Search among 14 crystals of three elements for an effective hole mass of 0.628 mₑ (tolerance 0.050 mₑ). Each candidate run separately, r2SCAN in VASP. From earlier calculations, minimum direct gap is already available for each candidate:

| candidate | structure | minimum direct gap (eV) |
|---|---|---|
| KAuS | Cmcm | 2.64 |
| Zn5Te4S | R3m | 0.96 |
| TaIrGe | half-Heusler | 2.01 |
| CuBSe2 | I-42d | 1.72 |
| Cd5HgTe6 | Cm | 0.83 |
| KYO2 | R-3m | 4.80 |
| CaP2C | R-3m | 1.05 |
| Zr4HfO10 | R-3m | 4.23 |
| AlBiO3 | I4/mcm | 2.18 |
| Hf3Ge3N8 | P-6 | 2.04 |
| MgZn5O6 | C222 | 1.57 |
| TeSeO4 | Ima2 | 3.47 |
| Y3AlN4 | Pm | 2.21 |
| Li7VO6 | R3 | 2.15 |

Previous results for crystals of three elements: larger minimum direct gap, mostly larger effective hole mass. Used to order the candidates.

Li7VO6 first. Result 1.111 mₑ. Too high, so the search moves to a smaller minimum direct gap. Zn5Te4S, with 0.96 eV, gives 0.256 mₑ. Linear estimate: minimum direct gap about 1.48 eV. Closest remaining candidate MgZn5O6 (1.57 eV): 0.668 mₑ. This crystal fits. No further candidates checked.